### Finding the strain along [110] under uniaxial stress that gives Sr2AlSbO6 (Fm-3m) a chosen volume per atom

We seek the strain along [110] under uniaxial stress at which Sr2AlSbO6 (Fm-3m) has a volume per atom of 12.22 Å³, to within 0.01 Å³, and determine it with PBE+D4 calculations in CP2K 2026.2. We are restricted to the settings 0, +0.75, +1.5 and +2.25 %, since these are the only ones for which calculations can be run.

The first run, at 0 %, gives 12.19 Å³. It helps here to recall that stretching a crystal usually gives it more volume. The value obtained so far is too low, so the next run uses +0.75 %, on the side this indicates, and yields 12.24 Å³. Between the results for 0 % and +0.75 %, which are neighbours among the available settings, lies the target of 12.22 Å³. Neither result falls within the tolerance, so no setting satisfies the search. The nearer is +0.75 %, giving 12.24 Å³, and a straight line between the two results would reach the target at about +0.45 %.